**Which biaxial strain in the (11-20) plane gives the wanted density for Al2BiP (R3m)**

Target: a density of 4.497 g/cm³ for Al2BiP (R3m), within 0.007 g/cm³. The setting to vary is the biaxial strain in the (11-20) plane. All runs use PET-OMat-S in UPET. Only -0.75, 0, +0.75 and +1.5 % can be used. Other settings are not available for runs.

A first calculation at 0 % gives 4.587 g/cm³.

The value so far is too high. It is known that stretching a crystal usually lowers its density. The next setting is therefore +0.75 %. It gives 4.543 g/cm³.

The last two runs suggest, on a straight line, a setting of about +1.53 %. The nearest available one is +1.5 %. At +1.5 %, the value is 4.500 g/cm³.

The result meets the target of 4.497 g/cm³ within the tolerance. The search stops after three runs.